## The mean nearest-neighbour distance of crystals of space group P4/mmm compared with a target value

Sought: a crystal among 10 crystals of space group P4/mmm whose mean nearest-neighbour distance is 2.4077 Å, within 0.0200 Å. The mean nearest-neighbour distance is obtained with r2SCAN in VASP, for one candidate at a time. Below, the mean atomic mass, already known for every candidate, is listed.

| candidate | mean atomic mass (u) |
|---|---|
| CsMg4AsN2 | 41.6 |
| ZrMoC2 | 52.8 |
| Na2ScTlCl6 | 50.8 |
| Cd7Si | 101.9 |
| Al3Ni2Rh | 50.2 |
| Ti3Co2Cu | 54.2 |
| Mn2AlCo4Ge | 55.7 |
| Cs2AuPBr6 | 97.3 |
| ScSb2S4I | 68.0 |
| GaTlAs2 | 106.0 |

The choice was guided by earlier results for crystals of space group P4/mmm, in which the mean nearest-neighbour distance is mostly larger where the mean atomic mass is higher.

The search begins with Ti3Co2Cu, which gives 2.5735 Å.

With the result too high, Al3Ni2Rh is taken next, as its mean atomic mass of 50.2 u is lower. It gives 2.5031 Å.

A straight line through the last two results puts the target at a mean atomic mass of about 44.8 u. Of the remaining candidates, CsMg4AsN2 comes closest (41.6 u), and it gives 2.3996 Å.

The target 2.4077 Å is thereby met, so this crystal was taken as the one looked for.